Screening of crystals that contain aluminium for a chosen value of the mean nearest-neighbour distance

The aim is to find, among 17 crystals that contain aluminium, one with a mean nearest-neighbour distance of 2.109 Å to within 0.030 Å. I compute the mean nearest-neighbour distance for one candidate at a time using PET-MAD-S 1.6 in UPET. The mean atomic mass is already known for every candidate and is listed below.

| candidate | structure | mean atomic mass (u) |
|---|---|---|
| Al4Ga2Sb5As | Cm | 78 |
| AlGaIn2As4 | Pmm2 | 78 |
| TiNbAl4 | Amm2 | 41 |
| Ga3AlN4 | Cm | 37 |
| YAl5N6 | P3m1 | 26 |
| Y2AlGaN4 | P3m1 | 41 |
| Al5GeSn2 | P3m1 | 56 |
| Al5Sb2AsN2 | C2 | 48 |
| RbAlO2 | Fd-3m | 36 |
| AlIr7 | Fm-3m | 172 |
| AlIn2Sb2N | I-4m2 | 86 |
| Al4GaSbAs4 | R3m | 60 |
| Al4Bi2SbP | I-42m | 85 |
| Ta3Al3C5 | P6_3/mmc | 62 |
| AlIn2SbN2 | P3m1 | 68 |
| AlGa2In3AsN5 | P3m1 | 55 |
| AlGaO3 | R-3 | 29 |

In earlier results for crystals that contain aluminium, candidates with a higher mean atomic mass mostly showed a larger mean nearest-neighbour distance. I choose the next candidate accordingly. For the first candidate, TiNbAl4, the calculation gives 2.717 Å. The result exceeds the target. I therefore choose AlGaO3, whose mean atomic mass is lower at 29 u, and obtain 1.879 Å. The last two results, joined by a straight line, place the target at a mean atomic mass of roughly 32 u. I take RbAlO2, whose mean atomic mass of 36 u is closest, and obtain 2.133 Å. I therefore take this crystal as the one I was looking for, since its result meets the target within the tolerance. In total I made three runs.